Our task is to find the biaxial strain in the (0001) plane at which Ge2SnTe3 (P-3m1) has a mean nearest-neighbour distance of 3.011 Å, within 0.002 Å. Calculations with PBEsol, run in GPAW, will answer it. The choice is restricted to -2, -1, 0, +1 and +2 %, since these are the only settings at which a run can be made.

Starting at -1 %, we find 2.973 Å.

So far the value is too low. Physics gives a clear hint here: stretching a crystal usually moves its atoms apart. Following that hint, we move to 0 % and obtain 2.985 Å.

A straight line through the last two runs reaches the target at about +2.2 %. The nearest setting available is +2 %, which gives 3.010 Å.

This meets the tolerance, and no further runs are needed.